At which strain along [010] under uniaxial stress does the mean nearest-neighbour distance of W4MoC5 (Cm) reach 2.1786 Å, within 0.0006 Å? Calculations with MACE-MPA-0 in MACE answer this. Calculations are available only at -3, -2, -1 and 0 %.

At 0 %, the first result is 2.1894 Å. So far the value was too high. The search moved to -2 % because stretching a crystal usually moves its atoms apart. This run gave 2.1825 Å. The last two runs define a straight line. It meets the target at about -3.1 %. The next run is at -3 %, the nearest setting. The result is 2.1784 Å. The value is within the tolerance of the target, so the search stopped.